Finding a crystal with a target mean nearest-neighbour distance among crystals that contain gadolinium

We search among 10 crystals that contain gadolinium for a crystal with a mean nearest-neighbour distance of 1.92 Å, within 0.02 Å. We calculate the mean nearest-neighbour distance for one candidate at a time with PBE in VASP 6.6.1. The table below lists the mean atomic mass, which we know in advance for all candidates.

| candidate | mean atomic mass (u) |
|---|---|
| Gd3InN (Pm-3m) | 120 |
| Gd2CuO4 (I4/mmm) | 63 |
| Gd2SO2 (P-3m1) | 76 |
| Gd2O3 (P6/mmm) | 72 |
| GdZnHgPt (F-43m) | 155 |
| GdO (zinc blende) | 87 |
| GdGa3O6 (Cm) | 46 |
| GdY2Fe9 (R3m) | 70 |
| Gd3ZnC (Pm-3m) | 110 |
| GdYIn2O6 (Cm) | 57 |

In earlier results for crystals that contain gadolinium, crystals with a higher mean atomic mass mostly show a larger mean nearest-neighbour distance. The search relies on this trend. Gd2CuO4 comes first, with a calculated mean nearest-neighbour distance of 2.15 Å. To bring the value down, we move to GdGa3O6, which has a lower mean atomic mass (46 u). Its result is 1.92 Å. The crystal thus meets the target of 1.92 Å, and no further candidate is needed.